We look for a crystal among 12 crystals of space group P4/mmm that contain iodine whose transverse speed of sound is 1.997 km/s, to within 0.050 km/s. Each candidate is calculated separately with PET-OMat-S, using UPET.

Earlier calculations already give the volume per atom for every candidate. These values are collected in the following table.

| candidate | volume per atom (Å³) |
|---|---|
| CsSnI2Cl | 44.942 |
| MgHf2IN3 | 15.134 |
| NaLaBiI | 36.391 |
| Na2CaIN | 23.388 |
| K3BaSe2I | 44.309 |
| NaLaSbI | 35.210 |
| Ca2SnPI3 | 34.537 |
| CsSnI2Br | 46.932 |
| Na4SrSe2I2 | 36.423 |
| NaLaAsI | 31.700 |
| SrLi4Se2I2 | 28.697 |
| NaLaPI | 30.441 |

Earlier results for crystals of space group P4/mmm that contain iodine show that those with a larger volume per atom mostly have a lower transverse speed of sound. This guides the choice of the next candidate.

1. For Na2CaIN, the first candidate, the transverse speed of sound is 2.781 km/s.
2. Too high. The next candidate should have a larger volume per atom, so we take Na4SrSe2I2, whose volume per atom is 36.423 Å³. Result: 1.388 km/s.
3. The last two results, on a straight line, point to a volume per atom of roughly 30.724 Å³. Among those left, NaLaPI is closest (30.441 Å³). Result: 2.320 km/s.
4. Joining the two latest results by a straight line, we expect the target near a volume per atom of 32.514 Å³. We take NaLaAsI, whose volume per atom of 31.700 Å³ is nearest, and obtain 2.111 km/s.
5. We are above the target and go to a larger volume per atom: the calculation for Ca2SnPI3, with a volume per atom of 34.537 Å³, yields 1.993 km/s.

This crystal is therefore the one we were looking for, and the search ends after five runs.